# Searching crystals that contain strontium for a target entropy at 298 K

Which of these 13 crystals that contain strontium has an entropy at 298 K of 48 J/(K·mol of atoms), within 1 J/(K·mol of atoms)? The entropy at 298 K is calculated for one candidate at a time with PBEsol in VASP.

Here is the mean nearest-neighbour distance of each candidate, from earlier calculations.

| candidate | structure | mean nearest-neighbour distance (Å) |
|---|---|---|
| SrRu2As2 | I4/mmm | 2.59 |
| Sr3CaBr2N2 | Pm | 2.68 |
| SrLiP | P6_3/mmc | 2.74 |
| SrCu2Se2 | I4/mmm | 2.63 |
| SrPb3Se4 | Pm-3m | 3.07 |
| Sr4SeS3 | Pm-3m | 3.02 |
| Sr2CuO3 | Immm | 2.12 |
| SrPd | Cmcm | 2.94 |
| Sr2NCl | R-3m | 2.72 |
| Sr4Te3Se | Pm-3m | 3.26 |
| Sr2Sn | Pnma | 3.35 |
| SrZnPF | P4/nmm | 2.46 |
| SrI2 | fluorite | 3.42 |

The choice is guided by earlier results for crystals that contain strontium. There, crystals with a larger mean nearest-neighbour distance mostly had a higher entropy at 298 K.

The first candidate is Sr2NCl. Its entropy at 298 K comes out at 32 J/(K·mol of atoms).

That is too low, so next is a crystal with a larger mean nearest-neighbour distance. This is SrI2, at 3.42 Å, and it gives 54 J/(K·mol of atoms).

Drawing a straight line through the last two results, the target should lie near a mean nearest-neighbour distance of 3.23 Å. The closest remaining candidate is Sr4Te3Se (3.26 Å), which gave 45 J/(K·mol of atoms).

The linear estimate is a mean nearest-neighbour distance of about 3.31 Å. Sr2Sn, whose mean nearest-neighbour distance is 3.35 Å, comes nearest and gives 48 J/(K·mol of atoms).

That fits the target of 48 J/(K·mol of atoms). The crystal is found after four runs.